The question is which of 12 crystals that contain arsenic has a volume per atom of 22.150 Å³, within 0.300 Å³. The volume per atom is calculated one candidate at a time with GFN1-xTB in tblite. Each candidate's mean atomic mass is already known. The table below shows these values.

```
candidate    structure  mean atomic mass (u)
Al3GaAsP3           Cm                    40
Al6Ga2As7P          Cm                    54
Al7As3P4            Cm                    38
Al2InBAs4          R3m                    60
B4AsN3           P-43m                    20
Al3AsP2          P-3m1                    36
Al5GaAs3P3        P31m                    44
Al6GaBiAs6         R3m                    64
InAs              Pa-3                    95
Ga2In2AsP3         R3m                    67
Al2Ga2SbAs3         Cm                    67
GaInAsP             C2                    73
```

For crystals that contain arsenic, earlier results link the mean atomic mass and the volume per atom. Where the mean atomic mass is higher, the volume per atom is mostly larger. This guides the selection. First, Al7As3P4 is calculated. The result is 21.451 Å³. The result falls short of the target. So we choose Al3GaAsP3, whose mean atomic mass is higher at 40 u. Its result is 21.666 Å³. Too low, so we move to a higher mean atomic mass. The candidate is Al5GaAs3P3, at 44 u. The calculation yields 21.668 Å³. The value is below the target. The next candidate needs a higher mean atomic mass. Al6Ga2As7P has 54 u and gives 22.106 Å³. This matches the target of 22.150 Å³ within the tolerance. It is the crystal that was sought.